Runs with optB88-vdW in CP2K 2026.2 are used to find the pressure that brings the density of PtWSe4 (P2/m) to 8.75 g/cm³, within 0.02 g/cm³. The choice is limited to 0, 0.5, 1 and 1.5 GPa, since runs are possible only there.

Starting at 0 GPa, the value is 8.41 g/cm³. So far the result is too low, and pressure raises the density. The search therefore continues with 0.5 GPa, giving 8.55 g/cm³.

A straight line through the last two runs reaches the target at about 1.21 GPa. The nearest available setting, 1 GPa, gives 8.66 g/cm³. The last two runs, joined by a straight line, point to about 1.41 GPa. At 1.5 GPa, the nearest available setting, the value is 8.76 g/cm³. The result is within the tolerance, and no further run is needed.